For MgZnO2 (C2/m), the strain along [010] under uniaxial stress giving a band gap of 4.419 eV within 0.009 eV is located with PBE0 calculations in the unnamed plane-wave code. All structures had been relaxed with r2SCAN before the values were calculated. Results can be obtained at 0, +1, +2 and +3 % and at no intermediate or additional settings.

Starting at 0 %, the result is 4.596 eV. With the end of the range already tried and found too high, the remaining settings all lay on one side. Of these, +1 % was chosen next. It gave 4.536 eV. A straight line through the last two runs reaches the target at about +2.9 %. The nearest available setting is +3 %, which gives 4.420 eV. The target of 4.419 eV is thus met within the tolerance, and the search is concluded after three runs.